### Using the biaxial strain in the (100) plane to reach a target volume per atom for CdSnO3 (C2/m)

Suppose we need the volume per atom of CdSnO3 (C2/m) to be 13.452 Å³, to within 0.020 Å³. At which biaxial strain in the (100) plane does that happen? Calculations with PBEsol in VASP can tell us. You cannot pick any value you like here. Runs are possible at -2.4, -1.6, -0.8 and 0 %, and at no other settings.

Our first try is at 0 %, and it gives 13.715 Å³. So far the value is too high. Since stretching a crystal usually gives it more volume, the next setting should lie on the side this points to, so we try −1.6 %. It gives 13.457 Å³. We are now within the tolerance, which ends the search after two runs.